## The pressure at which CoGe (P2_13) reaches a given volume per atom

This part of the data set asks at which pressure the volume per atom of CoGe (P2_13) reaches 11.49 Å³, within 0.03 Å³. The answer comes from calculations with PET-MAD-S 1.6 in UPET 0.3.1. Within this data set, results can only be looked up at 0, 2, 4, 6 and 8 GPa.

At 0 GPa, the first calculation gives 11.92 Å³. The value so far is too high. Since pressure lowers the volume per atom, the next run uses 4 GPa, which gives 11.62 Å³. The last two runs define a straight line that meets the target at about 5.7 GPa. The nearest setting available is 6 GPa, where the calculation gives 11.49 Å³. The result is within the tolerance, so the search stops here.

The following table gives each of these runs in turn, in the same order as they were carried out.

```
pressure (GPa)	volume per atom (Å³)
0	11.92
4	11.62
6	11.49
```